Calculations with PBE+D3(BJ) in the unnamed code are used to find a pressure for ReW3Se8 (P-6m2). At that setting, the lattice parameter a should equal 3.2034 Å within 0.0040 Å. Runs are possible at 0, 1.5, 3, 4.5 and 6 GPa, and at no other setting.

The search starts at 0 GPa, which gives 3.2751 Å. The current value is too high. We recall that pressure usually shortens the lattice parameters. This points to 1.5 GPa as the next setting, and the calculation gives 3.2527 Å. The last two runs define a straight line. It meets the target at roughly 4.8 GPa. The closest setting available is 4.5 GPa, with a result of 3.2194 Å. On a linear estimate, the target lies at about 5.9 GPa. The nearest setting we can use is 6 GPa. There the value is 3.2050 Å. The target of 3.2034 Å is thus met. The search required four runs.